Calculations with PBE+D3(BJ) in GPAW were used to determine at which pressure the minimum direct gap of LiICl2 (R-3m) came to 1.72 eV, within 0.01 eV. Runs were possible at 0, 1.5, 3 and 4.5 GPa and at no intermediate or further settings.

The search began at 0 GPa, which gave 1.91 eV.

At the outermost setting the value was too high. This left the settings on one side only, and of these 1.5 GPa was taken next. It gave 1.80 eV.

A straight line through the last two runs reached the target at about 2.6 GPa. The nearest available setting was 3 GPa, which gave 1.72 eV.

The search was therefore finished, having reached 1.72 eV within the tolerance.

Each run described above appears in the table below, ordered by when it was made.

\begin{tabular}{lr}
\hline
pressure (GPa) & minimum direct gap (eV) \\
\hline
0 & 1.91 \\
1.5 & 1.80 \\
3 & 1.72 \\
\hline
\end{tabular}